Which of 14 crystals that contain silicon has an effective electron mass of 0.57 mₑ, within 0.04 mₑ? The effective electron mass is calculated for one candidate at a time, with rev-vdW-DF2 in CP2K.

For each candidate, the band gap was calculated earlier. These values appear below.

| candidate | structure | band gap (eV) |
|---|---|---|
| BaAlSiH | P3m1 | 0.73 |
| SiO2 | I4/mcm | 4.72 |
| SiO2 | Fd-3m | 6.71 |
| SiGe2 | I-4m2 | 0.50 |
| SrSiS2F2 | Pmn2_1 | 2.16 |
| HfSi5N8 | I-4 | 3.42 |
| Li2SiO3 | Cmc2_1 | 5.12 |
| SiC | wurtzite | 2.38 |
| ZrSi5N8 | I-4 | 3.28 |
| Si5GeN8 | I-4 | 3.54 |
| SiS2 | I-42d | 2.82 |
| Si2Ge3SnN8 | Pm | 2.02 |
| Si3Ge7 | R3m | 0.31 |
| SiS2 | C222_1 | 2.49 |

Earlier results for crystals that contain silicon suggest a rule. A larger band gap mostly comes with a larger effective electron mass. Candidates were chosen with this in mind.

The search starts with BaAlSiH. The result is 0.30 mₑ. The result is below the target. So the next candidate has a larger band gap: SrSiS2F2, at 2.16 eV. It gives 0.55 mₑ. This crystal is therefore the one sought.